To determine at which biaxial strain in its plane the film height of FeSe (single layer) comes to 2.916 Å (within 0.004 Å), we performed a series of MACE-MPA-0 calculations with MACE. Runs can be carried out only at 0, +0.5, +1 and +1.5 %, with no intermediate settings.

We began at 0 %, which yields 3.004 Å. With the first run placed at one end of the range of settings and its result too high, all remaining candidates lie on a single side. Among them, +1 % comes next, and it gives 2.948 Å. According to a linear estimate from the last two runs, the target is reached at about +1.57 %. At +1.5 %, the closest available setting, we find 2.919 Å. The run at +1.5 % gives 2.919 Å and thus meets the target, which completes the search after three runs.